# Finding the biaxial strain in the (001) plane that gives Si3Ge3SnC (Cm) a wanted mean nearest-neighbour distance

Question: at what biaxial strain in the (001) plane is the mean nearest-neighbour distance of Si3Ge3SnC (Cm) equal to 2.190 Å, within 0.002 Å? Method: PBE calculations with CP2K. The choice is limited to -1.5, 0, +1.5 and +3 %, the only settings at which runs can be made.

Start with 0 %: the result is 2.203 Å.

So far the result is too high. We know that stretching a crystal usually moves its atoms apart, so we move to -1.5 % and get 2.190 Å. This is within the tolerance, so the search stops here.